### A worked example: biaxial strain in the (11-20) plane and the density of Ta2NbCrN4 (P3m1)

Our question: at what biaxial strain in the (11-20) plane does the density of Ta2NbCrN4 (P3m1) reach 9.50 g/cm³, within 0.01 g/cm³? We answer it with PBE calculations in VASP. We can only run the calculation at a fixed set of settings. These are -2.25, -1.5, -0.75 and 0 %.

We begin with a run at 0 %. It returns 9.37 g/cm³.
We are too low at the moment. Recall that stretching a crystal usually lowers its density. This points us to -1.5 %, which gives 9.50 g/cm³.
That meets the tolerance. No further runs are needed.